Question: which of 11 crystals that contain fluorine has a band gap of 4.061 eV, within 0.200 eV? The band gap is calculated with r2SCAN+rVV10 in VASP 6.6.1, one candidate at a time. Before these calculations, the structures were relaxed with PBE+D3(BJ).

Candidates and their known mean atomic mass:

```
candidate	mean atomic mass (u)
MgF2 (rutile)	20.8
SbI3Cl2F6 (P-1)	57.3
Ta2PN2F (Pc)	73.3
Na4SrSe2F2 (P4/mmm)	41.7
SbI3Cl7F (P1)	64.1
SnF4 (P2/c)	38.9
ZnPbF6 (P4/mmm)	48.3
TaSbAs2F2 (P-6m2)	81.8
Ca2CdSnF8 (P4mm)	38.6
SnSbF (P-6m2)	86.5
AgF2 (rutile)	48.6
```

In crystals that contain fluorine, the band gap is mostly smaller where the mean atomic mass is higher. Earlier results show this, and we use it to choose.

For SbI3Cl2F6, the first candidate, the calculation gives 1.901 eV. Since the result is too low, the next candidate has a lower mean atomic mass. This is SnF4, with 38.9 u. Its result: 4.113 eV. This crystal matches the target 4.061 eV. The search stops after two runs.